Among 14 crystals of space group I4mm, a crystal is sought whose maximum zone-centre phonon frequency without LO shift equals 647.1 cm⁻¹ to within 20.0 cm⁻¹. Candidates are calculated one after the other with PET-MAD-S 1.6 in UPET 0.3.1.

The bulk modulus of each candidate is known from earlier calculations and is listed below.

| candidate | bulk modulus (GPa) |
|---|---|
| Ti3W2MoSi3 | 160 |
| AlGaInSb3 | 53 |
| AlGaInAs3 | 71 |
| AlGaInP3 | 81 |
| TiTaNbC3 | 244 |
| YScInN3 | 176 |
| AlGaInN3 | 192 |
| ZrHfCu | 103 |
| BaCu2AsP | 65 |
| HfTi2CN2 | 244 |
| ScInBiN3 | 125 |
| ScAlGaN3 | 224 |
| SnP | 65 |
| Ba4BiSb | 25 |

In earlier results for crystals of space group I4mm, the bulk modulus and the maximum zone-centre phonon frequency without LO shift mostly rise together: a higher bulk modulus goes with a higher maximum zone-centre phonon frequency without LO shift. This is used to select candidates.

Starting with Ti3W2MoSi3, the calculation gives a maximum zone-centre phonon frequency without LO shift of 385.1 cm⁻¹. The result lies below the target. Moving to a higher bulk modulus, the next candidate is TiTaNbC3, at 244 GPa, and it gives 655.4 cm⁻¹. The search is complete, since this crystal meets the target, 647.1 cm⁻¹.